This section searches 13 crystals of space group R-3 for a crystal with a band gap of 1.169 eV, to within 0.200 eV. Each candidate in turn is calculated in GPAW 26.7.0 with PBEsol. Values of the mean nearest-neighbour distance, known from earlier calculations, are available for all candidates and are gathered below.

```
candidate  mean nearest-neighbour distance (Å)
La4Zr3O12                                 2.13
Ir3RuSe8                                  2.46
Al10CoMo                                  2.66
IrRu3Se8                                  2.45
LiNbCl6                                   2.38
La4Hf3O12                                 2.13
Al6Cu                                     2.73
La4Ti3O12                                 2.02
CrSnF6                                    1.96
Cr2Te3                                    2.68
In2O3                                     2.12
AlInB2O6                                  1.52
MgTiO3                                    1.90
```

Earlier results for crystals of space group R-3 show that those with a larger mean nearest-neighbour distance mostly have a smaller band gap. This trend guides the choice of candidates. A first calculation, for AlInB2O6, yields a band gap of 4.095 eV. The result lies above the target. The next candidate therefore has a larger mean nearest-neighbour distance, namely In2O3 at 2.12 Å, and gives 1.199 eV. This crystal is the one sought, and the search ends after two runs.